Finding the biaxial strain in the (001) plane at which ZnCdHgTe3 (Imm2) reaches a target in-plane stress

Calculations with CHGNet 0.3.0 in the chgnet package were used to determine the biaxial strain in the (001) plane at which ZnCdHgTe3 (Imm2) attains an in-plane stress of 0.22 GPa, within 0.03 GPa. Within this study, runs can be made at -3, -1.5, +1.5 and +3 % and at no other setting.

At +3 %, the initial calculation yields 0.28 GPa. At this stage the result was too high. It is known that more stretching needs more tensile stress, so -1.5 % was chosen next, giving -0.14 GPa.

The target lies between the results at -1.5 % and +3 %, so +1.5 % was tried next. It gives 0.14 GPa. The search ended without a match. Although the target of 0.22 GPa falls between the results for +1.5 % and +3 %, which are adjacent settings, both lie outside the tolerance. Of the two, +3 % comes closest (0.28 GPa). A straight line between them reaches the target at roughly +2.4 %.